The minimum direct gap should be 4.25 eV, within 0.10 eV. Candidates: 11 crystals of three elements, calculated in turn with HSE06@PBE in GPAW. Geometry relaxation was done separately, with r2SCAN+D3(BJ). The table lists the mean atomic mass, known beforehand, for each candidate.

| candidate | mean atomic mass (u) |
|---|---|
| GaIn2Se3 (P1) | 89.4 |
| W4Se5S3 (Pm) | 102.2 |
| AuTeI (P2_1/c) | 150.5 |
| Hf4Se3S5 (Cm) | 92.6 |
| WMoSe4 (Cm) | 99.3 |
| SnPBr (P3m1) | 76.5 |
| AlB7N8 (P-6m2) | 13.4 |
| GeAsSe (Pnna) | 75.5 |
| Sb4Se3S3 (P2/m) | 82.0 |
| Al8Se7S (Pm) | 50.0 |
| B4PN3 (R-3m) | 14.5 |

Earlier results for crystals of three elements show that those with a higher mean atomic mass mostly have a smaller minimum direct gap. This guides the choice of the next candidate.

First candidate: B4PN3, minimum direct gap 3.95 eV. To bring the value up, AlB7N8 is chosen for its lower mean atomic mass (13.4 u). Result: 4.21 eV. This crystal matches the target within the tolerance, which ends the search after two runs.